At what biaxial strain in the (001) plane does the mean nearest-neighbour distance of CaMgTa2N4 (I-4m2) come to 2.188 Å, within 0.002 Å? Calculations with PBE in Quantum ESPRESSO 7.5 answer this. The available settings are limited to -2.25, -1.5, -0.75 and 0 %.

Starting at 0 %, the result is 2.205 Å. Our current value is too high, and stretching a crystal usually moves its atoms apart. The search therefore moves to -0.75 %, which gives 2.199 Å. Drawing a straight line through the last two results, we expect the target near -2.12 %. We take the closest available setting, -2.25 %, and get 2.172 Å. The last two runs, joined by a straight line, put the target at roughly -1.36 %. At -1.5 %, the closest setting to that, the result is 2.189 Å. This lies within the tolerance around the target of 2.188 Å, and the search stops after four runs.